Screening crystals that contain silicon for a target maximum zone-centre phonon frequency without LO shift

The target is a maximum zone-centre phonon frequency without LO shift of 548 cm⁻¹, within 30 cm⁻¹, among 13 crystals that contain silicon. We evaluate the candidates singly with PBE+D3(BJ) in VASP.

The following table collects the mean nearest-neighbour distance of the candidates, taken from earlier calculations.

| candidate | mean nearest-neighbour distance (Å) |
|---|---|
| Mg2Si (antifluorite) | 2.71 |
| MgSiN2 (P3m1) | 1.78 |
| SiSeS (P3m1) | 2.37 |
| SiTe2 (CdI2 type) | 2.71 |
| ZnSiN2 (R3m) | 1.78 |
| SiPbP2 (P3m1) | 2.35 |
| SiS2 (Ibam) | 2.14 |
| SiPbCS (R3m) | 2.03 |
| SiPBr (Ima2) | 2.26 |
| CdSiS3 (P3m1) | 2.42 |
| SiPbS4 (P-4m2) | 2.34 |
| SiSnSe2S2 (P2/m) | 2.43 |
| SiS2 (P4_2/nmc) | 2.15 |

The choice follows a trend in earlier results for crystals that contain silicon: a larger mean nearest-neighbour distance usually comes with a lower maximum zone-centre phonon frequency without LO shift.

The first candidate is SiPBr, and its maximum zone-centre phonon frequency without LO shift comes out as 598 cm⁻¹. Too high. The next candidate, SiPbP2, has a larger mean nearest-neighbour distance (2.35 Å) and yields 526 cm⁻¹. This crystal meets 548 cm⁻¹, and the search concludes.